From 9 crystals of space group P4/nmm, a crystal is to be identified whose maximum zone-centre phonon frequency without LO shift is 259 cm⁻¹, within 30 cm⁻¹. The maximum zone-centre phonon frequency without LO shift is obtained one candidate at a time from PBE calculations in VASP. The table below lists the mean nearest-neighbour distance of each candidate, as obtained in earlier calculations.

| candidate | mean nearest-neighbour distance (Å) |
|---|---|
| TaCu | 2.665 |
| Ag2IBr | 2.877 |
| LiScCoH5 | 1.720 |
| NaMgAs | 2.799 |
| CoCu | 2.474 |
| TaSiAs | 2.621 |
| HfBrCl | 2.756 |
| YTiSi | 2.791 |
| CaHCl | 2.500 |

Among crystals of space group P4/nmm, the maximum zone-centre phonon frequency without LO shift has in earlier results mostly fallen as the mean nearest-neighbour distance rises, and the search is guided accordingly.

Starting with TaSiAs, the calculated maximum zone-centre phonon frequency without LO shift is 406 cm⁻¹.

To lower the result, the search moves to a larger mean nearest-neighbour distance: HfBrCl, with 2.756 Å, gives 242 cm⁻¹.

This crystal is therefore the one sought, and the search ends.